For ZnSe (P4/nmm), I searched for the biaxial strain in the (001) plane that sets its strain normal to the plane to −4.8 %, within 0.5 %, using PET-MAD-S 1.6+D3(BJ) in UPET 0.3.1. Only the following settings could be computed: -3, -1.5, +1.5 and +3 %.

I started at +1.5 % and got −2.5 %.

So far the value was too high. It is well established that a crystal that is stretched in a plane usually gets thinner across it, so the next setting to try was +3 %, and it gave −5.0 %.

That is close enough to the target of −4.8 %, so the search ends after two runs.